Selecting from crystals that contain strontium by elastic constant C11

The search covers 10 crystals that contain strontium and seeks an elastic constant C11 of 266.25 GPa, within 9.00 GPa, using PET-OMat-S in UPET 0.3.1 for one candidate after another. Earlier calculations give the mean nearest-neighbour distance of each candidate, as the following table lists.

```
candidate  structure  mean nearest-neighbour distance (Å)
Sr2VPtO6      P4/mmm                                 2.12
Sr2TiMnO6     P4/mmm                                 2.10
SrY2Si2         P4mm                                 2.87
BaSrTa2O6     P4/mmm                                 2.21
SrAlPt         P-6m2                                 2.80
SrZnO2        P4/mmm                                 2.20
SrAs2C          R-3m                                 2.14
Ba2SrSi6       P-3m1                                 2.72
SrAl2Ag       P4/mmm                                 2.95
BaSrMg4       P6_3mc                                 3.41
```

Earlier results for crystals that contain strontium show that those with a larger mean nearest-neighbour distance mostly have a lower elastic constant C11. This guides the choice of candidates. The first candidate is SrZnO2. Its elastic constant C11 is 194.61 GPa. The value is too low, so Sr2TiMnO6, with a smaller mean nearest-neighbour distance of 2.10 Å, comes next and gives 269.42 GPa. This matches the target of 266.25 GPa, and the search ends after two runs.